This page records a search among 10 crystals that contain magnesium for a minimum direct gap of 1.71 eV, within 0.20 eV. Each candidate is calculated in turn with SCAN in VASP. The crystal structures had been relaxed with PBEsol before these calculations.

Known values of mean atomic mass for all candidates are given in the following table.

<table>
<tr><th>candidate</th><th>structure</th><th>mean atomic mass (u)</th></tr>
<tr><td>MgAl2O4</td><td>Cmcm</td><td>20.3</td></tr>
<tr><td>Mg2SeS</td><td>Pmmn</td><td>39.9</td></tr>
<tr><td>MgZn4Te2Se3</td><td>R3m</td><td>77.8</td></tr>
<tr><td>Mg3B2O6</td><td>Pnnm</td><td>17.3</td></tr>
<tr><td>MgPbO3</td><td>R3c</td><td>55.9</td></tr>
<tr><td>MgZn3O4</td><td>Cm</td><td>35.6</td></tr>
<tr><td>BaMg2Sb2</td><td>P-3m1</td><td>85.9</td></tr>
<tr><td>MgZn5O6</td><td>P3m1</td><td>37.3</td></tr>
<tr><td>MgZn3O4</td><td>Amm2</td><td>35.6</td></tr>
<tr><td>MgSO4</td><td>Cmcm</td><td>20.1</td></tr>
</table>

The candidates were chosen with the help of a trend seen in earlier results for crystals that contain magnesium: where the mean atomic mass is higher, the minimum direct gap is mostly smaller.

First, MgSO4 is tried, giving 6.45 eV. With the result above the target, MgZn4Te2Se3 is calculated next, as its mean atomic mass of 77.8 u is higher. This yields 1.20 eV. Since the value is too low, a lower mean atomic mass is looked for. MgPbO3 (55.9 u) is chosen and gives 1.29 eV. Too low a value is found, so the search moves to a lower mean atomic mass. For MgZn5O6, with 37.3 u, 1.43 eV is obtained. With the result below the target, MgZn3O4 (Cm) is calculated next, as its mean atomic mass of 35.6 u is lower. This yields 1.74 eV. This crystal is therefore the one that was sought, and the search ends after five runs.